Finding the biaxial strain in the (010) plane that gives Y2HfTiO7 (Cm) a chosen band gap

We seek the biaxial strain in the (010) plane at which Y2HfTiO7 (Cm) has a band gap of 4.254 eV, to within 0.009 eV, and determine it with PBEsol calculations in GPAW. The geometry of each crystal comes from an earlier relaxation with PBE, which is a different method from the one used here. Only a discrete set of settings can be examined here, namely -3, -2, -1 and 0 %.

The search starts at -1 %, where the calculation gives 4.197 eV.

The result falls short of the target. One run cannot show the direction, so we try -3 % as well and obtain 4.071 eV.

A linear estimate from the last two runs places the target near -0.1 %. We take the nearest available setting, 0 %, and obtain 4.253 eV.

That is within the tolerance, and the search stops here.